## Matching a set formation energy within crystals that contain indium

Target: a formation energy of -2.5909 eV/atom, give or take 0.0900 eV/atom. Candidates: 15 crystals that contain indium. Method: PBE in Quantum ESPRESSO, one crystal per run.

For every candidate, the mean nearest-neighbour distance is available from earlier calculations. They are listed below.

| candidate | structure | mean nearest-neighbour distance (Å) |
|---|---|---|
| NbInO4 | P-4m2 | 2.03 |
| Al5In2As6P | Cm | 2.48 |
| AlIn3Sb3As | Pmmm | 2.87 |
| In6Ni4CuAu | Immm | 2.64 |
| ScInN2 | Pmmn | 2.26 |
| In2Au | antifluorite | 2.89 |
| Ga3In2As3N2 | Imm2 | 2.32 |
| InNi3AgBi | P-6m2 | 2.66 |
| Sc2GaInN4 | Cmmm | 2.21 |
| YIn3N4 | Cmmm | 2.35 |
| In2BAs2P | I-4m2 | 2.39 |
| Al3InO6 | R3 | 1.91 |
| GaInAsP | Pmc2_1 | 2.46 |
| Zn2GaIn3O8 | Cm | 2.03 |
| Al3InAs4 | P-43m | 2.51 |

In earlier results for crystals that contain indium, mean nearest-neighbour distance and formation energy mostly rise together: a larger mean nearest-neighbour distance, a higher formation energy. That tells us where to look.

First candidate: NbInO4. Its formation energy comes out at -2.0825 eV/atom.

Since that is too high, we pick a crystal with a smaller mean nearest-neighbour distance, namely Al3InO6 at 1.91 Å. It gives -2.5657 eV/atom.

This crystal meets the condition, and the search ends here.